For Ti3Al2Mo3C4 (P3m1), we search for the pressure that gives a density of 5.984 g/cm³ within 0.020 g/cm³. The runs use PET-OMat-S in UPET. Calculations are available only at 0, 2.5, 5, 7.5 and 10 GPa.

We start at 0 GPa. This gives 5.895 g/cm³.

The current result is too low. It is known that pressure raises the density. The search therefore moves to 5 GPa, which gives 6.053 g/cm³.

The last two runs suggest, by a straight line, about 2.8 GPa. The closest setting we can use is 2.5 GPa. It yields 5.977 g/cm³.

It matches the target of 5.984 g/cm³ within the tolerance. No further runs are needed.